The search covers 12 crystals of three elements for a transverse speed of sound of 2.9 km/s, within 0.1 km/s. Each candidate is run separately with PBEsol in Quantum ESPRESSO.

The table lists the volume per atom of each candidate, as known from earlier calculations.

```
candidate         structure  volume per atom (Å³)
CsRbI2               P4/mmm                 52.38
NbVMo                  I4mm                 15.16
GeC3O8                   C2                  8.87
PbBrF                P4/nmm                 21.58
KHCl2                I4/mcm                 22.91
BaSr2Cl6                P-6                 25.64
LiAlAu2             Heusler                 14.90
NaZnF3     cubic perovskite                 12.74
GeSnO4                 Cmmm                 10.79
CsKF2                P4/mmm                 23.05
ZrInNi2             Heusler                 15.09
K2AlF5               P4/mmm                 16.23
```

Earlier results for crystals of three elements show that a larger volume per atom mostly goes with a lower transverse speed of sound, which guides the choice.

Starting with KHCl2, the calculated transverse speed of sound is 2.1 km/s. To go up, the next choice is NaZnF3, whose volume per atom of 12.74 Å³ is smaller. It gives 2.9 km/s. This crystal is the one the search was looking for.